**Selecting by minimum direct gap from a set of crystals that contain antimony**

Problem: among 17 crystals that contain antimony, find one with a minimum direct gap within 0.20 eV of 2.11 eV. Method: PBE0, in VASP, calculating one candidate after another. The structures were not relaxed with the same method: that step was done earlier with PBE. The following table gives the known mean atomic mass of each candidate.

| candidate | mean atomic mass (u) |
|---|---|
| GaInSb2 (P3m1) | 107.0 |
| InSb (zinc blende) | 118.3 |
| CsSbF6 (R-3) | 46.1 |
| InSb (wurtzite) | 118.3 |
| In2SbAs (P3m1) | 106.6 |
| Cu2BiSbS4 (P2_1/m) | 73.3 |
| TaPb2SbS6 (C2/m) | 90.9 |
| GaSb (wurtzite) | 95.7 |
| In6SbAs2P3 (P3m1) | 87.8 |
| In4SbAs3 (P-43m) | 100.7 |
| NaLiNbSbO6 (R3) | 34.1 |
| Al4SbAs3 (Amm2) | 56.8 |
| Ga4SbAs3 (P-43m) | 78.2 |
| AlGa4Sb5 (Imm2) | 91.5 |
| Al2SbAs (P3m1) | 62.7 |
| Al2Ga3Sb5 (I-4m2) | 87.2 |
| Al2GaIn2Sb5 (R3m) | 96.2 |

We can be guided by a trend seen before in crystals that contain antimony: those with a higher mean atomic mass mostly have a smaller minimum direct gap.

Our first choice is In6SbAs2P3, which gives 0.63 eV. Since the value is too low, we look for a lower mean atomic mass. Al2SbAs, at 62.7 u, gives 1.60 eV. Drawing a straight line through the last two points, we expect the target near a mean atomic mass of 49.5 u. The closest remaining candidate is CsSbF6, at 46.1 u, which yields 7.91 eV. A straight line through the last two results puts the target at a mean atomic mass of about 61.4 u. Of the remaining crystals, Al4SbAs3 comes nearest (56.8 u), and it gives 2.22 eV. This is the crystal we were looking for, so the search ends after four runs.